Determination of the thickness of a film with (100) faces at which WSiGe (P4/nmm) attains a specified density of states near the Fermi level

The density of states near the Fermi level of WSiGe (P4/nmm) is to be brought to 0.554 states/eV per atom, within 0.002 states/eV per atom, by adjusting the thickness of a film with (100) faces. Each run is a PBEsol calculation in GPAW 26.7.0. Calculations are available at the following settings only: 6.5, 8.1, 9.8 and 11.4 Å.

The initial run is made at 6.5 Å and gives 0.724 states/eV per atom.

At the extreme setting used first, the value was too high. This leaves only the settings on one side to be tried. The run at 8.1 Å gives 0.559 states/eV per atom.

The last step went the right way but not far enough, so the next run is at 9.8 Å, further on. It gives 0.554 states/eV per atom.

This falls within the tolerance of the target, so the search ends.